At which pressure does the maximum zone-centre phonon frequency without LO shift of LiAlO2 (R-3m) reach 715.3 cm⁻¹, within 2.0 cm⁻¹? We answer this with PBE calculations in Quantum ESPRESSO. Runs are restricted to 0, 3, 6 and 12 GPa, and no other settings can be requested.

A first run at 0 GPa yields 703.1 cm⁻¹. 6 GPa is tried next and gives 720.7 cm⁻¹. It was the only direction left, because the first run used an extreme setting and its value was too low. From a linear estimate the target lies at about 4.2 GPa. Running at the nearest setting, 3 GPa, yields 712.1 cm⁻¹. The closest result is 712.1 cm⁻¹ for 3 GPa, which is still outside the tolerance. Its neighbour setting gives a result on the other side of 715.3 cm⁻¹, so the target lies between 3 GPa and 6 GPa. A straight line through both results crosses the target at about 4.1 GPa.